**Which of the crystals of space group P4mm that contain copper has the wanted maximum zone-centre phonon frequency without LO shift**

Task: among 10 crystals of space group P4mm that contain copper, find one with a maximum zone-centre phonon frequency without LO shift of 310.49 cm⁻¹, within 3.00 cm⁻¹. The maximum zone-centre phonon frequency without LO shift is calculated one candidate at a time with EAM in LAMMPS. For each candidate, earlier calculations have already given the bulk modulus:

\begin{tabular}{lr}
\hline
candidate & bulk modulus (GPa) \\
\hline
CoCu2Ag3 & 118.6 \\
Co2Cu4PdPt & 135.0 \\
CoCu2Pt & 149.6 \\
CoNiCuPt & 166.8 \\
Cu3Ag3Au2 & 125.9 \\
NiCu2Ag & 112.9 \\
Co3Ni3Cu2 & 168.0 \\
Co3Ni4Cu & 170.4 \\
Co2CuAg & 134.9 \\
Co2Ni3Cu3 & 148.6 \\
\hline
\end{tabular}

For crystals of space group P4mm that contain copper, a higher bulk modulus has mostly come with a higher maximum zone-centre phonon frequency without LO shift in earlier results, and the choice uses this. Starting with CoCu2Pt gives 275.37 cm⁻¹. The last result is below the target, so the search moves to a higher bulk modulus. Co3Ni3Cu2, with 168.0 GPa, gives 310.07 cm⁻¹. That matches 310.49 cm⁻¹ within the tolerance, so this is the crystal.